Target for this search: a volume per atom of 32.357 Å³ for NaI (rock salt), within 0.020 Å³, set by choosing the strain along [111] under uniaxial stress. The runs are done with PBEsol in GPAW 26.7.0. At present, the calculations can be carried out at -4.5, -3, -1.5 and 0 % only.

A first run at 0 % comes out at 32.841 Å³.

So far the result is too high. It is known that stretching a crystal usually gives it more volume. Following this, the search moves to -3 % and obtains 32.511 Å³.

From the last two runs, a straight line puts the target at about -4.4 %. Closest to that is -4.5 %, with a result of 32.357 Å³.

Here the result falls within the tolerance around the target 32.357 Å³, and the search ends.